I wanted to find the pressure at which the density of SrRuO3 (cubic perovskite) reaches 6.49 g/cm³, within 0.02 g/cm³, using PBE calculations in the unnamed code. The available settings are limited to 0, 2.5, 5, 7.5 and 10 GPa, and I have no runs at any other value.

The first run, at 0 GPa, gave 6.31 g/cm³. The value so far is too low. Since pressure raises the density, I moved to 2.5 GPa, which gave 6.41 g/cm³. From a straight line through the last two runs I expected the target near 4.5 GPa. The run at 5 GPa, the nearest setting, gave 6.50 g/cm³. The result lies within the tolerance of the target, so no further runs are needed.